I want to find the strain along [100] under uniaxial stress at which the uniaxial stress of TaNb2VO8 (P2/m) reaches -1.98 GPa, within 0.20 GPa, using MACE-MPA-0 calculations in MACE. My runs have to be done at one of -2, -1, +1 and +2 %.

Starting at +2 %, I get 2.04 GPa. Result is too high. From physics, more stretching needs more tensile stress. Next I ran +1 %, and it gave 1.00 GPa. The last two runs, joined by a straight line, point to about -1.9 %. The closest I can take is -2 %, which gives -1.87 GPa. That matches -1.98 GPa within tolerance. Done.

The table below collects the runs from this entry in the order I ran them.

```
strain (%)	uniaxial stress (GPa)
2	2.04
1	1.00
-2	-1.87
```